Using PET-OMAD-S in UPET, we search for the biaxial strain in the (100) plane that brings the volume per atom of ScGaInN3 (Cm) to 13.40 Å³, accepting any result within 0.02 Å³. Only the settings -1.6, -0.8, 0, +0.8 and +1.6 % are available for runs.

Our first calculation was done at 0 %. It gives 13.62 Å³. Our current value was too high. Physics helps here: stretching a crystal usually gives it more volume. That fixes the side of the next setting, -0.8 %, and the run there gave 13.51 Å³.

A straight line through the last two runs reaches the target at about -1.60 %. The nearest setting available is -1.6 %, and it gives 13.39 Å³. That result falls inside the tolerance, and the search ends after three runs.

Here is the full list of runs described in this section, in the order in which they were carried out.

```
strain (%)	volume per atom (Å³)
0	13.62
-0.8	13.51
-1.6	13.39
```